**Matching a required maximum zone-centre phonon frequency without LO shift within crystals that contain platinum**

Which of 14 crystals that contain platinum has a maximum zone-centre phonon frequency without LO shift of 225.4 cm⁻¹, to within 3.0 cm⁻¹? Each candidate is calculated in turn with EAM in LAMMPS.

The candidates are listed below with their mean atomic mass, which is already known.

| candidate | structure | mean atomic mass (u) |
|---|---|---|
| FeNi4Pd2Pt | Pmm2 | 87.32 |
| NiCu6Pt | P4/mmm | 79.38 |
| TiCoPtMo | F-43m | 99.46 |
| FeCoPt | P3m1 | 103.29 |
| Fe3Ni2Pt | Cmmm | 80.00 |
| Cu2AgPt | R3m | 107.51 |
| Fe2NiPt | Pmmm | 91.37 |
| CuAgPt | P3m1 | 122.17 |
| Co3Ni2Pt3 | Pmm2 | 109.93 |
| CoNiPt | Imm2 | 104.24 |
| Fe2Ni2PdPt3 | Pmmm | 115.09 |
| CoPdPt | Imm2 | 120.14 |
| FeCoNiPt | P4/mmm | 92.14 |
| TaCuAgPt | Pmmm | 136.86 |

Earlier results for crystals that contain platinum show that those with a higher mean atomic mass mostly have a lower maximum zone-centre phonon frequency without LO shift, which guides the choice of candidate.

Starting with Fe2NiPt, the result is 279.6 cm⁻¹. The value is above the target. The next candidate has a higher mean atomic mass: CuAgPt, at 122.17 u, which gives 207.0 cm⁻¹. A straight line through the last two results puts the target at a mean atomic mass of about 114.36 u. Of the candidates left, Fe2Ni2PdPt3 comes nearest (115.09 u), and it gives 247.7 cm⁻¹. On a linear estimate, the target corresponds to a mean atomic mass near 118.97 u. Among the remaining crystals CoPdPt is closest, at 120.14 u, and its result is 225.7 cm⁻¹. This crystal is therefore the one that was looked for, and no further candidates need checking.